### Selecting from crystals of space group P3m1 by minimum optical phonon frequency

The task is to find which of 10 crystals of space group P3m1 has a minimum optical phonon frequency of 49 cm⁻¹, within 2 cm⁻¹. The minimum optical phonon frequency is calculated for one candidate at a time, with SevenNet-l3i5+D3(BJ) in SevenNet 0.13.0. The following table gives the volume per atom of every candidate, as found in earlier calculations.

<table>
<tr><th>candidate</th><th>volume per atom (Å³)</th></tr>
<tr><td>HfSnSe3S</td><td>24.5</td></tr>
<tr><td>Zn2PBr</td><td>23.4</td></tr>
<tr><td>HgPb2I6</td><td>39.6</td></tr>
<tr><td>ScAl3N4</td><td>11.4</td></tr>
<tr><td>Cd3HgSe2S2</td><td>27.2</td></tr>
<tr><td>GaIn3Te2Se2</td><td>31.4</td></tr>
<tr><td>GaIn3Se4</td><td>28.5</td></tr>
<tr><td>Sr2I3Br</td><td>42.0</td></tr>
<tr><td>Zn2Cd5HgSe8</td><td>27.4</td></tr>
<tr><td>Al2Ga6TeSe7</td><td>25.3</td></tr>
</table>

Among crystals of space group P3m1, a larger volume per atom has mostly gone together with a lower minimum optical phonon frequency in earlier results. This trend, which we apply only within crystals of space group P3m1, guides our choice.

The search starts with Zn2Cd5HgSe8, for which the result is 14 cm⁻¹. The result is too low, so we pick Zn2PBr, which has a smaller volume per atom of 23.4 Å³. Its calculation gives 57 cm⁻¹. Taking the last two results as points on a straight line places the target at a volume per atom near 24.1 Å³. With 24.5 Å³, HfSnSe3S is the nearest remaining candidate. It gives 23 cm⁻¹. After three runs, the search stops without finding the crystal it was meant to find. The rule behind the search and the values obtained so far place the wanted volume per atom between 23.4 Å³ and 24.5 Å³, but no remaining candidate has a volume per atom in that range. Of the crystals computed, Zn2PBr came closest, with 57 cm⁻¹.